## BaTiO3 (cubic perovskite): finding the strain along [110] under uniaxial stress that gives a chosen mean nearest-neighbour distance

We seek the strain along [110] under uniaxial stress at which the mean nearest-neighbour distance of BaTiO3 (cubic perovskite) comes to 2.157 Å, within 0.002 Å. Each run is a calculation with r2SCAN in the unnamed plane-wave code. The available runs are limited to -3.6, -2.4, -1.2 and 0 %.

Starting at 0 %, we obtain 2.162 Å.

At this stage the value is too high. Because stretching a crystal usually moves its atoms apart, the search moves to -2.4 %. The result is 2.140 Å.

Since the target falls between the values at -2.4 % and 0 %, we try -1.2 %. The result is 2.151 Å.

The search therefore finds no suitable setting. The target of 2.157 Å lies between the results of the adjacent settings -1.2 % and 0 %. Both lie outside the tolerance. The closer one is 0 %, which yields 2.162 Å. Interpolating linearly between the two gives about -0.5 %.